# Tuning the density of states near the Fermi level of TiMn2 (P6_3/mmc) by biaxial strain in the (0001) plane

To find the biaxial strain in the (0001) plane at which TiMn2 (P6_3/mmc) had a density of states near the Fermi level of 1.24 states/eV per atom, within 0.01 states/eV per atom, a series of PBEsol calculations was run in GPAW 26.7.0. Only the settings -2, -1, 0, +1 and +2 % were available for the runs.

The first value obtained, at -2 %, was 1.22 states/eV per atom. At the outermost setting the value was too low. This left the settings on one side only, and of these 0 % was taken next. It gave 1.27 states/eV per atom.

A linear estimate from the last two runs put the target at about -1.2 %, so the next run was made at the nearest available setting, -1 %. It gave 1.24 states/eV per atom. This met the target within the tolerance, which concluded the search.